Our goal here is a mean nearest-neighbour distance of 2.4951 Å for Co2Ni2Pt (R3m), within 0.0010 Å. We vary the biaxial strain in the (0001) plane and calculate each setting with PET-OMat-S in UPET. The runs are limited to -1.2, 0, +1.2 and +2.4 %, and nothing in between.

We start at 0 % and get 2.4920 Å. Right now we are too low. Here the physics helps: stretching a crystal usually moves its atoms apart. That points us to +1.2 %, which gives 2.4990 Å. The target of 2.4951 Å falls between the results for 0 % and +1.2 %, two neighbouring settings, but neither result lands within the tolerance. The closer one is 0 %, at 2.4920 Å. If we draw a straight line between the two results, it reaches 2.4951 Å at about +0.5 %.